The question here is at which biaxial strain in the (001) plane the mean nearest-neighbour distance of LaScSi2O7 (C2) reaches 1.7449 Å, within 0.0005 Å. I answered it with PBE calculations in VASP 6.6.1. The set of possible settings is -3, -2, -1 and 0 %, and no others can be run.

The search begins at 0 %. Here the result is 1.7490 Å. So far the result is too high. Since stretching a crystal usually moves its atoms apart, the next setting should be -2 %. The run with -2 % gives 1.7415 Å.

A linear estimate from the last two runs puts the target near -1.1 %. The closest setting I can use is -1 %. The result there is 1.7451 Å. This is within the tolerance. The search is complete.